The question addressed here is what biaxial strain in the (010) plane gives PdPtSi2 (P2_1/m) a density of 9.838 g/cm³, to within 0.010 g/cm³. Each step is a calculation with r2SCAN, carried out in VASP 6.6.1. The available settings are limited to 0, +1.2, +2.4 and +3.6 %.

The search begins at 0 %, which yields 9.927 g/cm³. It is known that stretching a crystal usually lowers its density. As the value at this point was too high, +2.4 % was chosen next and returned 9.753 g/cm³. The last two runs, joined by a straight line, point to about +1.2 %. Taking the nearest available setting, +1.2 %, gives 9.833 g/cm³. As this is close enough to the target of 9.838 g/cm³, no further runs were needed.

Each run mentioned above appears in the table that follows, listed in the order in which it was carried out.

| strain (%) | density (g/cm³) |
|---|---|
| 0 | 9.927 |
| 2.4 | 9.753 |
| 1.2 | 9.833 |